# The band gap of AlPN2 (single layer) versus the biaxial strain in its plane, and where it meets the target

Using r2SCAN in VASP, I searched for the biaxial strain in its plane at which AlPN2 (single layer) has a band gap of 1.89 eV, within 0.02 eV. For the structures themselves, a prior relaxation with PBE was used. Runs were only possible at -0.8, 0, +0.8 and +1.6 %, so the answer is limited to those points.

Starting at +1.6 %, the result is 1.73 eV.

With the first run at the end of the range already too low, the search could only move one way. Running +0.8 % gave 1.89 eV.

That is within tolerance of the target, so the search stops here.